Using GPAW with HSE06@PBE, we search for the biaxial strain in the (100) plane at which the band gap of Si2GeSnO8 (Pm) equals 4.671 eV within 0.020 eV. Before these calculations, all structures were relaxed using r2SCAN. The set of available settings is limited to -2.25, -1.5, -0.75 and 0 %.

Starting at 0 %, we obtain 4.303 eV. At the extreme setting the value is too low. With no setting further out to try, the search has to continue on the opposite side, and -0.75 % is the next candidate. Its result is 4.417 eV.

A linear estimate from the last two runs puts the target at about -2.42 %. The nearest setting we can use is -2.25 %, giving 4.665 eV. This is within the tolerance, so the search stops here.

The following table gathers the runs described above, listed in the order they were done.

```
strain (%)	band gap (eV)
0	4.303
-0.75	4.417
-2.25	4.665
```